Searching crystals of two elements for a target band gap

Below, 13 crystals of two elements are examined one at a time until one has a band gap within 0.2 eV of 5.4 eV. Each band gap is calculated with PBE+D2 in Quantum ESPRESSO. Before these calculations, all structures had been relaxed with r2SCAN. Before the search, we already know the mean atomic mass of each candidate, as listed below.

| candidate | mean atomic mass (u) |
|---|---|
| InF3 (R-3c) | 43.0 |
| AgCl (Cmcm) | 71.7 |
| ZrO2 (P4_2/nmc) | 41.1 |
| FeF2 (rutile) | 31.3 |
| Nb2O5 (Pbam) | 38.0 |
| AlN (wurtzite) | 20.5 |
| AgCl (CsCl type) | 71.7 |
| Nb2O5 (I4/mmm) | 38.0 |
| BN (wurtzite) | 12.4 |
| Nb2O5 (Pmmn) | 38.0 |
| SiGe (zinc blende) | 50.4 |
| Nb2O5 (P2/m) | 38.0 |
| ScF3 (R-3c) | 25.5 |

Among crystals of two elements, a higher mean atomic mass has mostly gone with a smaller band gap in earlier results. We use this to pick the next candidate.

1. The search begins with AlN, and the result is 4.3 eV.
2. Since the value falls short of the target, BN was taken next because of its lower mean atomic mass of 12.4 u. The result is 5.3 eV.

That matches the target of 5.4 eV, so this crystal is the one sought.